At which biaxial strain in the (0001) plane does the volume per atom of CrNiAs2 (P-3m1) reach 14.97 Å³, within 0.01 Å³? Calculations with PET-OMat-S in UPET 0.3.1 answer this. Calculations are available only at the following settings: -0.5, 0, +0.5 and +1 %.

Starting at +1 %, the run gives 15.20 Å³. The value so far is too high. Since stretching a crystal usually gives it more volume, the next run moves to 0 %, which gives 15.05 Å³. The linear estimate from the last two runs is about -0.53 %. We take -0.5 %, the nearest setting available, and obtain 14.97 Å³. The search is complete, since the result now meets the target of 14.97 Å³ within the tolerance. It used three runs.

The runs described above are gathered here, with the earliest first.

```
strain (%)  volume per atom (Å³)
1                          15.20
0                          15.05
-0.5                       14.97
```